Target: a density of 7.133 g/cm³ for TaNbPdSe6 (Cm), within 0.020 g/cm³. Variable: biaxial strain in the (001) plane. Method: r2SCAN+rVV10 in the unnamed code. Runs can be made only at -1.5, -0.75, 0, +0.75 and +1.5 %. Settings in between cannot be run.

A first calculation at 0 % yields 7.084 g/cm³. Because stretching a crystal usually lowers its density and the current value is too low, the next setting to try is −1.5 %. This yields 7.264 g/cm³.

From the last two runs, a straight line puts the target at about −0.41 %. At −0.75 % the value is 7.172 g/cm³. No setting reaches 7.133 g/cm³ within the tolerance. The two neighbouring settings −0.75 % and 0 % give results on either side of it. Of these, −0.75 % is closer, with 7.172 g/cm³. Drawing a straight line between the results gives roughly −0.42 %.